The question is this. At which biaxial strain in the (111) plane does the band gap of CsH (CsCl type) reach 2.457 eV, within 0.005 eV? Calculations with PBEsol in VASP will answer it. The choice of setting is limited. A run can be made at 0, +1, +2 and +3 % only.

A first calculation at +2 % yields 2.441 eV. So far the value is too low. To learn which way to go, we calculate at +1 % as well. This gives 2.467 eV. Neither +1 % nor +2 % gives a result within the tolerance, although the target of 2.457 eV lies between them. No other setting lies in between. The closest result is 2.467 eV, from +1 %. A straight line between the two points meets the target near +1.4 %.